Of 14 crystals of space group Immm, we looked for one with a minimum direct gap of 0.55 eV to within 0.10 eV, calculating the minimum direct gap with r2SCAN in VASP 6.6.1 for one candidate at a time. The structures had been relaxed beforehand with PBEsol. Each candidate's mean atomic mass, known beforehand, is listed here.

\begin{tabular}{lr}
\hline
candidate & mean atomic mass (u) \\
\hline
Hf2GeSnO8 & 56.36 \\
Mg3SeS2 & 36.00 \\
Pb3SeS2 & 127.45 \\
Mg2CdO3 & 34.84 \\
Sc4AlN5 & 27.68 \\
Sn2SN2 & 59.50 \\
Sc3Al2N5 & 25.89 \\
Li2PdO2 & 30.46 \\
KC & 25.55 \\
Ce2HfO6 & 61.64 \\
Mg2ZnO3 & 27.00 \\
Si3GeO8 & 23.74 \\
K2PdO2 & 43.32 \\
Mg3Zn2O5 & 28.37 \\
\hline
\end{tabular}

The choice was guided by earlier results for crystals of space group Immm: a higher mean atomic mass mostly went with a smaller minimum direct gap.

1. For the first candidate, Hf2GeSnO8, the minimum direct gap came out as 2.68 eV.
2. This was too high, so the next candidate had a higher mean atomic mass: Pb3SeS2, at 127.45 u. It gave 0.54 eV.

The target of 0.55 eV was met by Pb3SeS2, which gave 0.54 eV.